The task is to pick, from 12 crystals that contain zinc, a crystal whose effective hole mass is 0.34 mₑ, within 0.03 mₑ. The effective hole mass is computed with PBE+D3(BJ) in Quantum ESPRESSO 7.5, one candidate after another. The band gap values below come from earlier calculations, one for each candidate.

| candidate | band gap (eV) |
|---|---|
| ZnGeN2 (R-3m) | 0.8 |
| Zn2BrCl3 (P3m1) | 3.2 |
| ZnCdBr2Cl2 (Cm) | 3.1 |
| ZnPb3O4 (P4mm) | 1.6 |
| Zn2SO4 (P2/c) | 2.5 |
| ZnSiN2 (R-3m) | 2.4 |
| ZnSnSe2 (R3m) | 0.5 |
| ZnPbTe2 (P6_3mc) | 0.4 |
| ZnPbSe2 (R3m) | 0.6 |
| Zn5Se3S2 (I-4m2) | 1.6 |
| ZnSnO2 (P4/nmm) | 1.3 |
| ZnHg2Se3 (C2) | 0.7 |

Earlier results show that, for crystals that contain zinc, those with a larger band gap mostly have a larger effective hole mass. The choice of candidates follows this.

The first candidate is ZnSnO2, with an effective hole mass of 0.66 mₑ.

The value is above the target. A crystal with a smaller band gap is needed, so I took ZnSnSe2 (band gap of 0.5 eV), and it gives 0.35 mₑ.

That is within tolerance, so this crystal is the answer to the search.